Which of the crystals of space group P-4m2 that contain arsenic reaches a chosen formation energy

Among 8 crystals of space group P-4m2 that contain arsenic, we seek a formation energy of -0.188 eV/atom, allowing a deviation of 0.020 eV/atom. Calculations with LDA in SIESTA 5.4.2 proceed one candidate at a time. Previous calculations provide the volume per atom of all candidates, and the following table summarizes them.

```json
[
  {"candidate": "Al2SbAs", "volume per atom (Å³)": 25.6},
  {"candidate": "Al2BiAs", "volume per atom (Å³)": 26.8},
  {"candidate": "In3AgAs2Se2", "volume per atom (Å³)": 27.5},
  {"candidate": "AlSbAs2", "volume per atom (Å³)": 27.3},
  {"candidate": "GaAlAs2", "volume per atom (Å³)": 22.6},
  {"candidate": "Ga2In4Sb3As3", "volume per atom (Å³)": 29.0},
  {"candidate": "Na2MgZnAs2", "volume per atom (Å³)": 20.2},
  {"candidate": "Al2AsN", "volume per atom (Å³)": 15.3}
]
```

The choice of candidates draws on earlier results for crystals of space group P-4m2 that contain arsenic: within this group, a higher formation energy mostly accompanies a larger volume per atom. The search starts with Al2AsN. Its formation energy is -0.816 eV/atom. The value lies below the target. We therefore choose Al2SbAs, with a larger volume per atom of 25.6 Å³, and obtain -0.297 eV/atom. From a linear estimate through the last two points, the target requires a volume per atom near 27.8 Å³. The nearest remaining candidate is In3AgAs2Se2, at 27.5 Å³, which gives -0.273 eV/atom. We are below the target and move to Ga2In4Sb3As3, whose volume per atom of 29.0 Å³ is larger. This gives -0.146 eV/atom. This search does not reach its target of -0.188 eV/atom. After four runs, the results and the guiding rule confine the volume per atom of the wanted crystal to values between 27.5 Å³ and 29.0 Å³, a range that no untried candidate occupies. The value nearest to it is -0.146 eV/atom, obtained for Ga2In4Sb3As3.